The task is to pick, from 11 crystals with the cubic perovskite structure that contain fluorine, the one whose band gap is 2.59 eV within 0.30 eV. We work through the candidates one by one, using r2SCAN in VASP. The geometry of each crystal comes from an earlier relaxation with PBEsol, a separate method.

We already have the mean atomic mass for all the candidates, as listed here.

```
candidate	mean atomic mass (u)
KMgF3	24
KCaF3	27
LiMgF3	18
KZnF3	32
RbCdF3	51
KCrF3	30
MgAgF3	38
RbMnF3	39
MnAgF3	44
NaMgF3	21
KVF3	29
```

A useful pattern from earlier results: among crystals with the cubic perovskite structure that contain fluorine, a higher mean atomic mass mostly comes with a smaller band gap. We will use this as a guide.

First up is KCaF3, for which we obtain 7.14 eV.

We are above the target, so we go to MnAgF3, whose mean atomic mass of 44 u is higher. This gives 0.00 eV.

A linear estimate from the last two results suggests a mean atomic mass of about 38 u. Among the crystals still left, MgAgF3 is nearest, at 38 u. Its result is 2.61 eV.

We are now close enough to the target of 2.59 eV, and this crystal is the one we wanted.